**Mean nearest-neighbour distance of SiGe2 (C2/m) versus biaxial strain in the (001) plane: search for a target value**

We search for the biaxial strain in the (001) plane that brings the mean nearest-neighbour distance of SiGe2 (C2/m) to 2.3944 Å, within 0.0008 Å, using SCAN calculations in VASP. Calculations are available only at -0.5, 0, +0.5 and +1 %.

At 0 %, the first run yields 2.3832 Å.

The result so far is too low. The search continues on the side indicated by the fact that stretching a crystal usually moves its atoms apart, with +1 % giving 2.3944 Å. The result meets the target of 2.3944 Å within tolerance, so the search stops here, after two runs.